I tried to identify which of 12 crystals that contain indium has a Debye temperature matching 281.5 K within 7.0 K. For this I ran PBEsol calculations in GPAW, one candidate at a time. I started from the known mean atomic mass of the candidates, listed below.

| candidate | mean atomic mass (u) |
|---|---|
| InTe (I4/mcm) | 121.2 |
| Al2InAsP2 (I-4m2) | 50.9 |
| VInC2 (R3m) | 47.4 |
| YInSi2O7 (C2) | 33.8 |
| AlIn2As3 (I-4m2) | 80.2 |
| Al2In2As3P (Amm2) | 67.4 |
| AlIn4As3P2 (C2) | 77.3 |
| InN (wurtzite) | 64.4 |
| In4SbP3 (I-42m) | 84.2 |
| AlIn3N4 (P-43m) | 53.4 |
| Sc3In (Cu3Au type) | 62.4 |
| Mg2InCuS4 (I-42m) | 44.4 |

My choice was guided by a trend in earlier results for crystals that contain indium: those with a higher mean atomic mass mostly have a lower Debye temperature.

The first candidate I calculated was Mg2InCuS4, and its Debye temperature came out as 298.4 K. The value was too high. I therefore picked Al2InAsP2, with a higher mean atomic mass of 50.9 u, and got 378.1 K. For Al2InAsP2, the value went in the wrong direction, which shows that the mean atomic mass alone does not decide the result. I kept on with the search. Since the result was above the target, I moved to a higher mean atomic mass and tried AlIn2As3 (80.2 u), which gave 274.0 K. From a linear estimate based on the last two results, the target should lie near a mean atomic mass of 78.1 u. The closest remaining candidate was AlIn4As3P2, at 77.3 u, which gave 282.9 K. This crystal is the one I was looking for, so the search ended there.